The aim is to find, among 9 crystals of space group P3m1, one with a shear modulus of 80 GPa, within 2 GPa. Candidates are calculated one by one with PET-OMat-S in UPET.

The mean nearest-neighbour distance of each candidate is known from previous calculations:

| candidate | mean nearest-neighbour distance (Å) |
|---|---|
| NbMoN | 2.131 |
| Al3CoPt4 | 2.553 |
| Ga2AsP | 2.416 |
| Al2Ga2PN3 | 1.997 |
| CaBe2CS | 2.030 |
| Mg3Zn5SeS7 | 2.391 |
| MgZn2SeS2 | 2.391 |
| AlB2Sb2As | 2.253 |
| MgHg5S6 | 2.564 |

Earlier results for crystals of space group P3m1 show that those with a larger mean nearest-neighbour distance mostly have a lower shear modulus. This guides the choice.

The search starts with AlB2Sb2As, which gives 60 GPa. This is too low, so the next candidate has a smaller mean nearest-neighbour distance: NbMoN, with 2.131 Å. It gives 79 GPa. The target value 80 GPa is met by this crystal, and the search stops.